### Finding the pressure that gives CoRuSi2 (P4mm) the wanted volume per atom

At which pressure does the volume per atom of CoRuSi2 (P4mm) come to 11.86 Å³, within 0.03 Å³? Calculations with PBE in Quantum ESPRESSO 7.5 answer this. The available settings are limited to 0, 3, 6, 9 and 12 GPa, and no runs are possible between or beyond them.

Starting at 6 GPa, the calculation gives 12.03 Å³.

The value so far is too high. Since pressure lowers the volume per atom, the next run moves to 12 GPa, which gives 11.73 Å³.

A straight line through the last two runs reaches the target at about 9.4 GPa. The nearest available setting is 9 GPa, which gives 11.87 Å³.

The value falls within the tolerance of the target, which completes the search in three runs.